## Picking a crystal from films that contain tantalum by its density of states near the Fermi level

This page records a search among 10 films that contain tantalum for a density of states near the Fermi level of 0.89 states/eV per atom (tolerance 0.02 states/eV per atom). Calculations were done one by one with PBE in VASP. The mean nearest-neighbour distance of each candidate is already known from earlier calculations, and I list it in the table below.

```
candidate         crystal structure                    film  mean nearest-neighbour distance (Å)
Ta2Nb3N5(010)                  Amm2                  14.8 Å                               2.1853
ZrTaB2(10-10)                  R-3m                   3.9 Å                               2.1828
TiTa2Si4Ge2(001)               C222                  13.4 Å                               2.5943
TaNbN2(100)                    Imm2                   7.4 Å                               2.1474
Ta3Si5Ge(001)                    C2                  13.3 Å                               2.5734
TaNbSi2(010)                   Amm2                   4.9 Å                               2.5890
Ta2WSi6(001)                   C222                   6.6 Å                               2.5796
Ta4Nb2C3(10-10)                   –  8 Å, Nb at the surface                               2.1522
ZrTaNb2Tc4(110)                   –  9 Å, Zr at the surface                               2.6810
TaNb3Ru4(010)                  Cmmm                  18.0 Å                               2.6586
```

The choice follows a trend seen earlier among films that contain tantalum, where a larger mean nearest-neighbour distance mostly goes with a higher density of states near the Fermi level. First candidate: TaNbSi2(010), with 0.73 states/eV per atom. Since the result is below the target, I picked ZrTaNb2Tc4(110), with a larger mean nearest-neighbour distance of 2.6810 Å. Its result is 0.94 states/eV per atom. Drawing a straight line through the last two results points to a mean nearest-neighbour distance near 2.6591 Å. I ran TaNb3Ru4(010), with 2.6586 Å, and got 0.88 states/eV per atom. This crystal is the match, and the search is finished after three runs.